Among 10 crystals of space group P3m1, I wanted to find one with a density of 5.451 g/cm³, allowing 0.100 g/cm³. Rather than calculating all of them, I computed the density with r2SCAN+rVV10 in the unnamed plane-wave code for one candidate after another.

The candidates and their known mean atomic masses are as follows.

```
candidate       mean atomic mass (u)
HfWTe2Se2                     129.25
GaIn3Se3S                      85.39
In3NiPd                       101.91
SiC2                           17.37
ZnHg2SeS2                     101.61
HfMoTe2Se2                    114.60
Al2In4PN5                      51.19
Sc2GaInGe4Te10                102.28
GaIn3N4                        58.78
Y2Bi2AsCl                     117.69
```

To choose among the candidates, I rely on a trend seen in earlier results for crystals of space group P3m1: where the mean atomic mass is higher, the density is mostly higher as well.

For HfWTe2Se2, the first candidate, I obtain 8.463 g/cm³. As the value is too high, I went on to GaIn3N4, whose mean atomic mass of 58.78 u is lower. The calculation gives 6.769 g/cm³. This is too high, so I turned to a crystal with a lower mean atomic mass: SiC2, whose mean atomic mass is 17.37 u. It gives 3.253 g/cm³. From the last two results, a linear estimate gives a mean atomic mass of about 43.26 u for the target. The candidate left with the closest mean atomic mass is Al2In4PN5 (51.19 u), and it gives 5.641 g/cm³. The search therefore ends without a match. Taken together with the rule I followed in choosing candidates, the results so far place the wanted crystal at a mean atomic mass between 17.37 u and 51.19 u, yet none of the candidates I have not tried falls in that interval. The nearest result came from Al2In4PN5, at 5.641 g/cm³.